Here we search 11 films that contain zinc for one with a work function of 3.2 eV, accepting a deviation of 0.1 eV. The calculations, made one candidate at a time, use PBE in VASP. The table below lists the mean nearest-neighbour distance of each candidate, as known from earlier calculations.

```
candidate	crystal structure	film	mean nearest-neighbour distance (Å)
Zn2Cu3(001)	Immm	20.0 Å	2.577
ZnHgPd2(101)	–	9 Å, Hg at the surface	2.646
ZnPt(110)	P4/mmm	10.2 Å	2.666
ZnIn2(101)	I4/mcm	10.9 Å	2.875
Mg4ZnPd(100)	C2/m	15.2 Å	2.768
YZn4Au(11-20)	P6/mmm	4.4 Å	2.706
ZnNiSn2(10-10)	P-3m1	11.0 Å	2.569
Zn2CoAu(110)	P4/mmm	6.6 Å	2.564
Li3ZnAg2(001)	–	9 Å, Zn at the surface	2.695
Mg2ZnPd(110)	Heusler	6.9 Å	2.748
Ti2Zn(110)	I4/mmm	8.5 Å	2.719
```

Among films that contain zinc, a larger mean nearest-neighbour distance has mostly gone together with a smaller work function in earlier results. This helps us decide which candidate to try next.

1. A first calculation is made for ZnNiSn2(10-10). The result is 4.3 eV.
2. This is too high, so we next choose a crystal with a larger mean nearest-neighbour distance: Mg4ZnPd(100), whose mean nearest-neighbour distance is 2.768 Å. It gives 3.2 eV.

Its value matches the target of 3.2 eV within the tolerance, so this crystal is the one we sought.